To find where the lattice parameter a of Si2GeO6 (C222) equals 5.142 Å within 0.006 Å, we vary the pressure and calculate each setting with PBE+D3(BJ) in CP2K 2026.2. We compute this quantity only at 0, 3, 6 and 12 GPa.

A first calculation at 6 GPa gives 5.066 Å.

The value so far is too low. Since pressure usually shortens the lattice parameters, the next run uses 0 GPa, which gives 5.142 Å.

This run satisfies the tolerance and completes the search.